Search among crystals that contain lithium for a target formation energy

It is to be determined which of 14 crystals that contain lithium reaches a formation energy of -1.754 eV/atom, with a tolerance of 0.060 eV/atom. The calculations are run one candidate at a time in SevenNet, with SevenNet-0+D3(BJ). The volume per atom of each candidate, known from earlier calculations, is listed in the table below.

```
candidate          volume per atom (Å³)
KLiTaNbO6 (R3)                     12.5
LiGaBr4 (Cmmm)                     25.6
Li4GeS2O2 (Cmcm)                   13.8
LiBiO2 (I4_1/amd)                  13.0
LiInO2 (P4_12_12)                  13.5
Li6PIO5 (F-43m)                    11.4
LiLuF4 (P2/c)                      11.3
LiAlO2 (P4_12_12)                  10.5
LiInF4 (Pbcn)                      12.0
LiGaO2 (P4_12_12)                  11.3
Li8SnO6 (R-3)                       8.6
KLiNb2O6 (R3)                      12.6
KLiTa2O6 (Pmm2)                    12.7
LiAgAu2I8 (P-1)                    32.0
```

Earlier results for crystals that contain lithium show that those with a larger volume per atom mostly have a higher formation energy. This was used to guide the choice of candidates.

LiGaO2 is calculated first, and its formation energy comes out as -2.103 eV/atom. With the result below the target, LiInO2 is calculated next, as its volume per atom of 13.5 Å³ is larger. This yields -1.762 eV/atom. With this, the sought crystal is found, and no further candidates were calculated.